To find the share of Bi replaced by Y that gives BiSe (rock salt) a lattice parameter a of 5.95 Å (within 0.02 Å), I ran a series of PBEsol calculations in GPAW 26.7.0. The set of settings is fixed at 0, 25, 50, 75 and 100 %, and runs outside that set are not possible.

The first run, at 50 %, gives 5.92 Å. The result falls short of the target, but one point gives no direction. A run at 0 % gives 6.06 Å. Going between 0 % and 50 %, where the target must lie, the run at 25 % gives 6.01 Å. Between the neighbouring settings 25 % and 50 % the result passes through 5.95 Å, but neither run lands within tolerance, so no setting qualifies. The nearest is 50 %, giving 5.92 Å. A linear estimate between the two places the target near 42 %.